For 12 films that contain sulfur, the aim is to find one with an electron affinity of 4.26 eV (tolerance 0.09 eV). The electron affinity was obtained one candidate at a time, using PBE in VASP 6.6.1.

Earlier calculations provide band gap for all candidates, as summarised below.

```
candidate          crystal structure                   film  band gap (eV)
Zn5SeS4(11-20)                   R3m                  7.8 Å            2.3
MgBe2Pb2S5(100)                 C2/m                  6.4 Å            0.8
Zn4CdTe2S3(11-20)                R3m                  4.1 Å            2.5
CsCSN(100)                         –  8 Å, S at the surface            4.0
HfReTe2S2(110)                  Imm2                  5.3 Å            0.4
MgZn4SeS4(11-20)                 R3m                  5.9 Å            2.6
SnPb4Se3S2(11-20)               R-3m                  6.5 Å            0.2
Na3AsS4(001)                 P-42_1c                 18.0 Å            1.7
Na2S(110)               antifluorite                  9.3 Å            2.3
NaBiS2(11-20)                   R-3m                  8.1 Å            1.9
Zn3Cd2S5(11-20)                  R3m                  6.0 Å            2.2
ZnCdHg2S4(010)                    Cm                  4.1 Å            1.7
```

Since earlier results for films that contain sulfur show that a smaller electron affinity is mostly found together with a larger band gap, the candidates were chosen accordingly.

The first candidate is HfReTe2S2(110), for which an electron affinity of 4.65 eV is obtained. The value is too high. A candidate with a larger band gap, MgBe2Pb2S5(100) at 0.8 eV, was calculated next and yields 4.59 eV. From a straight line through the two most recent results, a band gap of about 3.0 eV is expected to meet the target. MgZn4SeS4(11-20), with 2.6 eV, is nearest among those left and yields 3.52 eV. Too low a value is obtained, so the search moves to a smaller band gap. Na3AsS4(001), at 1.7 eV, gives 4.24 eV. The result lies within tolerance, so this is the crystal being searched for.